Which of 8 films that contain gallium has a band gap of 0.967 eV within 0.080 eV? Candidates are calculated one after the other with PBEsol in GPAW.

Values of mean nearest-neighbour distance for each candidate, from earlier calculations, are listed below.

| candidate | crystal structure | film | mean nearest-neighbour distance (Å) |
|---|---|---|---|
| GaAs(110) | zinc blende | 16.1 Å | 2.453 |
| YGa3(111) | Cu3Au type | 14.6 Å | 2.906 |
| LiGaSeS(100) | Pmn2_1 | 9.7 Å | 2.339 |
| GaBSb2(11-20) | R3m | 4.0 Å | 2.296 |
| BaGa4Sn(11-20) | P3m1 | 4.8 Å | 2.773 |
| AlGaInAs3(100) | Imm2 | 8.2 Å | 2.481 |
| AlGa2As3(010) | Cmc2_1 | 3.5 Å | 2.418 |
| Li2GaAu(110) | F-43m | 6.5 Å | 2.590 |

In earlier results for films that contain gallium, mean nearest-neighbour distance and band gap mostly change in opposite directions. Candidates are chosen accordingly.

1. Starting with BaGa4Sn(11-20), the result is 0.000 eV.
2. Too low. Moving to a smaller mean nearest-neighbour distance, the next run is AlGaInAs3(100) (mean nearest-neighbour distance 2.481 Å), with a result of 0.920 eV.

The crystal therefore matches the target, and no further candidates are needed.